**Which of the films that contain nitrogen has the work function we want?**

The task is to find, among 13 films that contain nitrogen, a crystal whose work function is 1.290 eV within 0.090 eV. I run PBE in SIESTA 5.4.2 for one candidate after another. Before starting, I list the mean nearest-neighbour distance of the candidates, which earlier calculations have already provided.

| candidate | crystal structure | film | mean nearest-neighbour distance (Å) |
|---|---|---|---|
| AlN(110) | rock salt | 4.3 Å | 2.004 |
| WN(11-20) | WC type | 11.5 Å | 2.155 |
| TiN(001) | rock salt | 19.1 Å | 2.091 |
| Ca2N(11-20) | R-3m | 8.9 Å | 2.289 |
| ZrN(10-10) | NiAs type | 11.0 Å | 2.258 |
| MoN(11-20) | WC type | 10.0 Å | 2.142 |
| Ti4C3N(11-20) | R-3m | 6.1 Å | 2.012 |
| ScInN2(110) | P4/mmm | 6.9 Å | 2.254 |
| TaN(11-20) | WC type | 7.3 Å | 2.155 |
| ZrHfN2(110) | P4/mmm | 6.9 Å | 2.225 |
| Ta3Mo2N5(10-10) | – | 8 Å, Mo at the surface | 2.067 |
| Hf2TiCN2(10-10) | P-3m1 | 11.0 Å | 2.122 |
| Zr3N2(0001) | R-3c | 7.8 Å | 2.159 |

In earlier results for films that contain nitrogen, the mean nearest-neighbour distance and the work function mostly move in opposite directions: a larger mean nearest-neighbour distance usually means a smaller work function. I let this guide the search.

I start with TiN(001). The calculation gives 2.753 eV.

Since the value is too high, I move to ZrHfN2(110), whose mean nearest-neighbour distance is larger at 2.225 Å. The result is 2.058 eV.

This is too high, so I take a crystal with a larger mean nearest-neighbour distance next: Ca2N(11-20), whose mean nearest-neighbour distance is 2.289 Å. It gives 1.245 eV.

It matches the target of 1.290 eV within the tolerance, so this is the crystal I was looking for.